The question was at which strain along [001] under uniaxial stress the density of Lu2TaNbO8 (Immm) reached 8.043 g/cm³, within 0.010 g/cm³. It was answered with PET-OMAD-S calculations in UPET 0.3.1. Runs were available for -1.2, 0, +1.2 and +2.4 %, and only for these.

The first run, at +1.2 %, gave 7.974 g/cm³. It is known that stretching a crystal usually lowers its density. With the value too low, −1.2 % was chosen next and gave 8.119 g/cm³. The straight line through the last two points crossed the target at about +0.1 %. At 0 %, the nearest setting, the result was 8.046 g/cm³. The result lay within the tolerance of the target, so no further runs were made.